The target is a mean nearest-neighbour distance of 2.072 Å ± 0.003 Å for Ti5Mo2C3N4 (Cm). The required biaxial strain in the (001) plane is found from MACE-MPA-0 runs in MACE 0.3.16. Calculations are available only at -3, -1.5, 0, +1.5 and +3 %.

We begin at -1.5 % and obtain 2.091 Å. The current value is too high, and stretching a crystal usually moves its atoms apart. The search therefore moves to -3 %, with 2.071 Å. This is within tolerance of the target, and no further runs are needed.